**Adjusting share of In replaced by Al to reach a chosen lattice parameter b in GaIn2As3 (Imm2)**

Goal: a lattice parameter b of 12.172 Å (tolerance 0.030 Å) for GaIn2As3 (Imm2), by adjusting the share of In replaced by Al. Method: PBEsol in VASP. Only the settings 0, 25, 50, 75 and 100 % are open to me for calculations.

At 25 %, the first result was 12.459 Å. With the value too high and only one run done, I chose 75 % as a probe. It gave 12.178 Å. The result lies within the tolerance of the target, so no further runs are needed.